**Pressure as a route to a target density in TiNb4VN6 (Pmm2)**

To find the pressure that brings the density of TiNb4VN6 (Pmm2) to 7.843 g/cm³ within 0.010 g/cm³, runs with PBEsol in Quantum ESPRESSO are made at several settings. Runs could be performed at 0, 4, 8 and 12 GPa and at no other settings.

To begin with, a run at 0 GPa gives 7.667 g/cm³. The value so far was too low. Since pressure raises the density, the next run moved to 8 GPa, which gave 7.848 g/cm³. That result is within the tolerance, and no further runs were needed. By interpolation, the value would be exactly 7.843 g/cm³ at about 7.78 GPa.